ZnCd7S8 (P3m1): the biaxial strain in the (11-20) plane is sought at which the density equals 4.828 g/cm³ within 0.005 g/cm³. Runs use LDA in CP2K. Runs are available only at -0.8, 0, +0.8 and +1.6 %.

The search begins at 0 %, with a result of 4.859 g/cm³. Current result: too high. Because stretching a crystal usually lowers its density, the search moves to +1.6 %. Result: 4.791 g/cm³. By a linear estimate the target lies at about +0.73 %. The next run is at the nearest available setting, +0.8 %: 4.825 g/cm³. This meets the target of 4.828 g/cm³ within tolerance, so no further runs are needed.